## Selection of crystals that contain tantalum by shear modulus

Which of 16 crystals that contain tantalum has a shear modulus of 101.6 GPa, within 4.0 GPa? The shear modulus is calculated for one candidate at a time with PET-OMAD-S in UPET 0.3.1. The table lists the formation energy of each candidate as obtained in earlier calculations.

```
candidate   structure  formation energy (eV/atom)
Ta3Pt4         I4/mmm                       −0.68
HfTi2TaSi8         Pm                       −0.60
TaNbMo2          Cmm2                       −0.04
TaNb           P2_1/m                        0.00
TaMoN            P3m1                       −0.65
TaNb3Bi2P2       Pmm2                       −0.28
ZrTaN2           Pmma                       −1.60
ScTa2NbRe2         Cm                       −0.10
TaAl3          I4/mmm                       −0.31
ZrTaSiGe         Pmm2                       −0.42
ZrTa2C3        I4/mmm                       −0.80
TiTaVAl5       P4/mmm                       −0.29
Ta5NbN6          Pmm2                       −1.36
Hf4Ta2CN5       P-3m1                       −1.54
HfTa3Si4           Pm                       −0.62
TiTaNbCN2          Pm                       −1.03
```

Among crystals that contain tantalum, a higher formation energy has mostly gone with a lower shear modulus in earlier results. The choice of candidates follows this rule. Calculation begins with Ta5NbN6, whose shear modulus is 199.0 GPa. Too high, so the search turns to a higher formation energy, choosing TiTaVAl5 (−0.29 eV/atom), which gives 73.8 GPa. From the last two results, a linear estimate gives a formation energy of about −0.53 eV/atom. The closest candidate left is HfTi2TaSi8 (−0.60 eV/atom), which gives 91.3 GPa. The last two results, joined by a straight line, point to a formation energy near −0.78 eV/atom. Among those left, ZrTa2C3 at −0.80 eV/atom is closest, and it gives 156.7 GPa. A straight line through the last two results puts the target at a formation energy of about −0.63 eV/atom. Of those left, HfTa3Si4 comes nearest (−0.62 eV/atom) and gives 89.6 GPa. From the last two results, a linear estimate gives a formation energy of about −0.65 eV/atom. The closest candidate left is TaMoN (−0.65 eV/atom), which gives 102.3 GPa. This crystal is therefore the one sought, and the search ends.